Worked solution: a target band gap among crystals that contain aluminium

I want to find, among 15 crystals that contain aluminium, one with a band gap of 0.84 eV within 0.10 eV. Each candidate is calculated separately with PBE in VASP. All structures were first relaxed with PBEsol, and I used them as they were. For every candidate the mean atomic mass is known beforehand:

| candidate | structure | mean atomic mass (u) |
|---|---|---|
| Al2CuB6 | C2/m | 20 |
| AlB4N5 | R3m | 14 |
| AlBN2 | C2 | 16 |
| Al4SbAs2P | Cm | 51 |
| YSc2Al2N5 | R-3m | 30 |
| Al2In4Sb2PN3 | Pm | 69 |
| NbAlWC | P-3m1 | 79 |
| AlGaO3 | R32 | 29 |
| Al5InAs6 | Cm | 58 |
| Al3In2As3P2 | Imm2 | 60 |
| Al5In3N8 | Pm | 37 |
| AlCo | C2/m | 43 |
| AlGaBiAs | I2_12_12_1 | 95 |
| AlCuC2O6 | R-3 | 21 |
| Al2CS | P3m1 | 25 |

Among crystals that contain aluminium, a higher mean atomic mass has mostly gone with a smaller band gap in earlier results, and this guides my choice.

My first choice is Al5In3N8, which gives 1.64 eV.

The result is above the target. Next I try Al4SbAs2P, whose mean atomic mass is higher (51 u), and obtain 0.89 eV.

Answer: Al4SbAs2P. Its value of 0.89 eV meets the target after two runs.